At which strain along [100] under uniaxial stress does the uniaxial stress of GaAlN2 (Pmn2_1) come to 3.6 GPa, within 0.7 GPa? The question is addressed by calculations with PET-OMat-S, carried out in UPET. Calculations are available only at -2.4, -1.2, +1.2 and +2.4 %, so the question can be answered only for these settings.

At -2.4 %, the initial calculation yields -7.8 GPa. It is known that more stretching needs more tensile stress. With the current value too low, the search therefore continues at +1.2 %, where the result is 3.5 GPa. That value is acceptable, and the search is complete.